Maximum zone-centre vibration frequency of In2SbAs (P-4m2) as a function of share of In replaced by Ga

For In2SbAs (P-4m2), I searched for the share of In replaced by Ga that gives a maximum zone-centre vibration frequency of 207.9 cm⁻¹, within 2.0 cm⁻¹. The runs used PBE in the unnamed code. The settings available to me are 0, 25, 50, 75 and 100 %, and nothing in between.

I started at 50 %. That gives 213.9 cm⁻¹. That lies above the target. A second run at 100 % was needed to find the direction. It gives 228.7 cm⁻¹. A linear estimate through the last two runs points to about 30 %. 25 % is the nearest setting available, and it gives 208.9 cm⁻¹. That is within the tolerance, so the search stops here.